Here we look for the biaxial strain in the (010) plane at which the mean nearest-neighbour distance of Si4Ge5Sn (Cm) equals 2.478 Å, within 0.002 Å, based on PBE calculations in GPAW 26.7.0. Runs are available only at the following settings: 0, +1.2, +2.4 and +3.6 %.

The first run, at 0 %, gives 2.447 Å.
At this point the value is too low. We know that stretching a crystal usually moves its atoms apart. Following that, the next choice is +1.2 %, and the result is 2.465 Å.
A linear estimate based on the last two runs suggests +2.1 %. Since +2.4 % is the nearest setting available, that is where the next run goes. It gives 2.479 Å.
The result lies within the tolerance, and the search is finished.